Among 9 crystals that contain hafnium, the search looks for a refractive index of 2.19, within 0.01. Each candidate receives its own calculation with r2SCAN+D3(BJ) in the unnamed code. The geometries rest on a prior relaxation with r2SCAN, a different method from the one used for the values.

Each candidate already has a calculated band gap from earlier work, listed here:

```
candidate	structure	band gap (eV)
ZrHfO4	Pc	4.3
ThHf2O6	C2/m	5.6
ZrHf3O8	P1	4.4
HfZnO3	R-3	4.6
SrHfO3	R-3	5.2
Zr3HfO8	P1	4.2
HfCdO3	R-3	3.6
MgHfO3	R-3	5.6
HfO2	P2_1/c	4.6
```

In earlier results for crystals that contain hafnium, the refractive index is mostly lower when the band gap is larger. The candidates are chosen with this in mind.

The search starts with HfO2, whose refractive index comes out at 2.13.

Too low. A candidate with a smaller band gap follows, namely Zr3HfO8 at 4.2 eV, and yields 2.19.

With this match, the search concludes after two runs.